We want a maximum zone-centre phonon frequency without LO shift of 474.60 cm⁻¹ for Si2Ge (I-4m2), within 0.60 cm⁻¹. The setting to change is the biaxial strain in the (001) plane. All runs are LDA calculations in VASP. The choice is limited to -1, -0.5, 0, +0.5 and +1 %. A run at a setting in between is not possible.

At 0 %, the first run gives 480.91 cm⁻¹. The result is too high, and one run cannot tell us which way to move. At -1 % we get 487.17 cm⁻¹. Fit a straight line to the last two points. It predicts the target at about +1.01 %. So we try +1 %, which gives 474.27 cm⁻¹. It is within the tolerance. So three runs were enough to reach the target.